Which of 14 films with (110) faces has an electron affinity of 2.970 eV, to within 0.200 eV? To answer this, candidates are calculated one after another with revTPSS, using VASP. All calculations start from structures that had previously been relaxed with r2SCAN. For each candidate, the band gap has been determined in earlier calculations. These values are as follows.

```
candidate       crystal structure                     film  band gap (eV)
NaNO2(110)                   Imm2                   12.1 Å            2.7
YScInN3(110)                 I4mm                    9.4 Å            0.9
InSb(110)             zinc blende                    9.3 Å            0.8
LiCl(110)               rock salt                   14.3 Å            5.5
CdHgS2(110)                Pmn2_1                   14.6 Å            1.0
AgInTe2(110)                I-42d                    9.1 Å            1.2
MgTe2(110)                   Pa-3                    7.4 Å            1.1
TiSnS4(110)                  Imma                    7.5 Å            0.7
CdGeAs2(110)                I-42d                    4.2 Å            1.0
TaRhO4(110)                I4_1md                    9.5 Å            0.6
Al7Sb2As5(110)                  –  14 Å, Sb at the surface            0.4
Al7As5P2(110)                   –   14 Å, P at the surface            0.9
Li2SiO3(110)               Cmc2_1                   14.0 Å            4.6
SrMgSe2(110)               P4/mmm                   14.8 Å            1.3
```

Among films with (110) faces, earlier results indicate that a larger band gap mostly goes with a smaller electron affinity. The selection of candidates is guided accordingly. The first candidate is LiCl(110), whose electron affinity comes out as 1.264 eV. As the value is too low, the search moved to a smaller band gap, taking NaNO2(110) (2.7 eV). The outcome was 3.025 eV. This crystal meets the requirement, and the search is accordingly closed.